Among crystals that contain titanium, one crystal with the wanted density

Calculations with OFR2 in VASP are used to identify which of 12 crystals that contain titanium reaches a density of 8.289 g/cm³, within 0.300 g/cm³. The candidates are treated one at a time. The candidates are listed below together with their mean atomic mass, which is known beforehand.

```
candidate,structure,mean atomic mass (u)
TiNb3Al12,Im-3m,40.65
Ti2AlC,R-3m,33.68
TiTa2W,Heusler,148.40
HfTi2VN4,Pmm2,47.65
Hf2TiMoN2,Amm2,88.14
TiAl5Rh,P4/mmm,40.81
TiTe,WC type,87.73
Hf2TiN,Cmmm,104.71
SrTiO3,cubic perovskite,36.70
TiPd,Pmma,77.14
ZrTi2N,Cmmm,50.24
Ti2W,Cmcm,93.19
```

Previous results for crystals that contain titanium reveal that the mean atomic mass and the density tend to rise together, those with a higher mean atomic mass mostly having a higher density. This helps to narrow the search.

Beginning with ZrTi2N, the density is found to be 5.589 g/cm³.

With the value below the target, TiPd is chosen for its higher mean atomic mass of 77.14 u. Its result is 8.432 g/cm³.

That matches the target of 8.289 g/cm³, so this crystal is the one being looked for.